### Matching a target formation energy within a set of crystals of space group Pm

Our question is which of 15 crystals of space group Pm has a formation energy of -1.311 eV/atom, allowing a tolerance of 0.050 eV/atom. We calculate the formation energy with PBEsol in Quantum ESPRESSO, one candidate after another.

The following table lists the candidates together with their mean atomic mass, which is already known.

| candidate | mean atomic mass (u) |
|---|---|
| AlGa2BP3N | 35.52 |
| TiNi2IrSi4 | 58.73 |
| Hg4Se3S | 133.92 |
| Ni2PtSi2Ge | 73.54 |
| Ba2C2S2IN2Cl | 55.32 |
| LiAg5Sn2 | 97.96 |
| FeCo2PtB4 | 51.50 |
| TiW3Ge8 | 98.37 |
| Pt3IrSi4 | 111.22 |
| ScAl2GaP4 | 36.57 |
| Mg3ZnCd2O6 | 38.26 |
| La2C2BrN4Cl | 47.32 |
| AlGa2InP4 | 50.64 |
| MnAl5Co2NiPt | 56.15 |
| Mg3CdCu4O8 | 35.47 |

For crystals of space group Pm, earlier results suggest that a higher mean atomic mass usually goes together with a higher formation energy. This gives us a useful hint about which candidate to try next.

To get started, we calculate Ba2C2S2IN2Cl and obtain -1.024 eV/atom.

Since the result is too high, the next candidate should have a lower mean atomic mass. Mg3ZnCd2O6, at 38.26 u, gives -1.881 eV/atom.

From a linear estimate based on the last two results, the target lies at a mean atomic mass of about 49.61 u. Among those left, AlGa2InP4 is nearest (50.64 u) and gives -0.376 eV/atom.

A linear estimate from the last two results gives a mean atomic mass of about 42.95 u. The closest remaining candidate is La2C2BrN4Cl, at 47.32 u. The result is -1.285 eV/atom.

This crystal therefore meets the target of -1.311 eV/atom within the tolerance, and the search stops after four runs.